We seek, among 15 crystals that contain strontium, a crystal with a volume per atom of 16.92 Å³. A deviation of 0.80 Å³ is accepted. Each candidate is calculated separately with LDA, using SIESTA.

Each candidate is listed with its mean atomic mass, which is known beforehand.

```
candidate    structure  mean atomic mass (u)
SrAg3AuSb2         R3m                   122
BaSr3O4          Pm-3m                    58
Sr2AlBiO6        Fm-3m                    51
SrZrO2             R3m                    53
Sr3Ti2PbO9      P4/mmm                    47
BaSrNb2O6       P4/mmm                    51
Ba2Sr2BiSb        Imm2                   130
Sr3Ga2Cl2O5     I4/mmm                    46
SrO             P4/nmm                    52
BaSrTi2O6         Amm2                    42
Sr3CaO4          Pm-3m                    46
BaSrF4          P4/nmm                    50
SrCdF4            R-3m                    46
BaSrZr2O6         Pmm2                    50
SrCaSbI           Pmmm                    94
```

For crystals that contain strontium, earlier results indicate that the mean atomic mass and the volume per atom tend to rise together. This informs which candidate to try.

The starting candidate is SrAg3AuSb2. The value obtained is 21.53 Å³. This is too high. The next candidate should have a lower mean atomic mass. We take SrCaSbI, with a mean atomic mass of 94 u. It gives 33.14 Å³. This result for SrCaSbI runs against the rule of thumb. Other factors besides the mean atomic mass play a part. The search proceeds. Since the value lies above the target, BaSrTi2O6 is chosen for its lower mean atomic mass of 42 u. It yields 11.88 Å³. A straight line through the last two results puts the target at a mean atomic mass of about 54 u. Of the remaining candidates, SrZrO2 comes nearest, at 53 u. It gives 18.15 Å³. The value is too high. A lower mean atomic mass is called for, so BaSrF4 comes next (50 u). The result is 16.60 Å³. The result matches the target of 16.92 Å³. This crystal is the one sought.